Sought here is a crystal among 8 crystals that contain zirconium with a minimum direct gap of 2.020 eV, within 0.100 eV. Values come from SCAN in GPAW 26.7.0, one candidate at a time. Listed below: the known mean atomic mass of all candidates.

| candidate | mean atomic mass (u) |
|---|---|
| Zr3SiO8 (R-3m) | 36 |
| SrZrO3 (R3m) | 45 |
| ZrIrSb (half-Heusler) | 135 |
| ZrSiO4 (F-43m) | 31 |
| Zr2Si2SO7 (Cm) | 32 |
| ZrSi3Ge4 (P3m1) | 58 |
| ZrSO (half-Heusler) | 46 |
| ZrInAu (half-Heusler) | 134 |

Among crystals that contain zirconium, earlier results show that a higher mean atomic mass mostly goes with a smaller minimum direct gap, and the choice follows this. Starting with SrZrO3 gives 4.396 eV. With the value too high, ZrInAu is tried next for its higher mean atomic mass of 134 u. Result: 0.981 eV. That is too low, so a crystal with a lower mean atomic mass is next: ZrSi3Ge4, whose mean atomic mass is 58 u. It gives 0.625 eV. Contrary to the rule of thumb, ZrSi3Ge4 takes the result away from the target, showing that mean atomic mass is not the whole story. Searching continues. Since the result falls short of the target, ZrSO follows, with a lower mean atomic mass of 46 u, and yields 1.954 eV. This crystal is the one sought, matching 2.020 eV. The search ends after four runs.